The aim is the pressure at which the mean nearest-neighbour distance of Zr3NbO8 (I4/mmm) comes to 2.182 Å, within 0.001 Å. The runs use PBE in the unnamed plane-wave code. Calculations are available only at 0, 1.5, 3, 4.5 and 6 GPa.

Run one, at 0 GPa: 2.191 Å. So far the result is too high. Because pressure usually brings the atoms closer together, the search moves to 1.5 GPa. The result there is 2.186 Å. The linear estimate from the last two runs is about 2.7 GPa. The closest setting available is 3 GPa, which gives 2.182 Å. The result lies close enough to 2.182 Å, within the tolerance, and the search is complete.

For reference, the full set of runs follows in chronological order.

```
pressure (GPa)  mean nearest-neighbour distance (Å)
0                                             2.191
1.5                                           2.186
3                                             2.182
```